# Target pressure of AlN (zinc blende): search over uniaxial strain along z

For AlN (zinc blende), the uniaxial strain along z is varied until the pressure is 4.2 GPa within 0.4 GPa. All runs use PBE in the unnamed plane-wave code. Runs are possible only at the following settings: -3, -2.5, -2, -1.5, -1, +0.5, +1.5, +2 and +2.5 %.

The search starts at +2.5 %, with a result of −4.6 GPa. The value so far is too low. Since stretching a crystal lowers the pressure in it, the next run uses +0.5 %, which gives −0.9 GPa. Going further, to −1 %, gives 2.0 GPa. Taking the last two runs as a straight line, the target falls at about −2.14 %. The closest setting available, −2 %, yields 4.0 GPa. This meets the target within the tolerance. The search ends after four runs.